Control of lattice parameter c in Pb2TeSe (P4/mmm) by share of Se replaced by S

The task is to determine the share of Se replaced by S at which the lattice parameter c of Pb2TeSe (P4/mmm) reaches 6.3907 Å, within 0.0040 Å. This is addressed by calculations with PET-MAD-S 1.6 in UPET. Only the following settings can be evaluated: 0, 25, 50, 75 and 100 %.

The search begins at 25 %, which gives 6.3787 Å. This is below the target. As a single run does not show in which direction to move, a second run is made at 0 %. It gives 6.3882 Å. The result agrees with the target of 6.3907 Å within the tolerance, so no further runs are needed.